### A target ionisation energy among films with (110) faces

We now seek, among 11 films with (110) faces, a crystal with an ionisation energy of 5.667 eV, allowing 0.100 eV. The ionisation energy is obtained with PBEsol in CP2K 2026.2 for one candidate after another.

The following table gives, for each candidate, the band gap obtained in earlier calculations.

| candidate | crystal structure | film | band gap (eV) |
|---|---|---|---|
| InAlN2(110) | P4/mmm | 8.8 Å | 0.525 |
| InP(110) | zinc blende | 12.6 Å | 1.039 |
| BC2N(110) | P222_1 | 5.1 Å | 1.357 |
| LaVO4(110) | I4_1/amd | 7.9 Å | 2.863 |
| CdGeAs2(110) | I-42d | 4.2 Å | 0.951 |
| ZnMoO4(110) | P2/c | 3.6 Å | 3.022 |
| SiC(110) | zinc blende | 9.2 Å, H-capped | 1.968 |
| LiI(110) | – | 10 Å, Li at the surface | 3.497 |
| Sr2InPO6(110) | Fm-3m | 5.4 Å | 1.883 |
| SiGe3(110) | C2/m | 3.8 Å, H-capped | 2.624 |
| GaAs(110) | – | 10 Å, As at the surface | 0.647 |

Earlier results for films with (110) faces show that those with a larger band gap mostly have a higher ionisation energy. This guides the choice of the next candidate. The first candidate is CdGeAs2(110), whose ionisation energy comes out as 5.183 eV. To bring the value up, we move to a larger band gap and take BC2N(110), at 1.357 eV. The calculation gives 5.674 eV. This crystal satisfies the search, which ends here after two runs.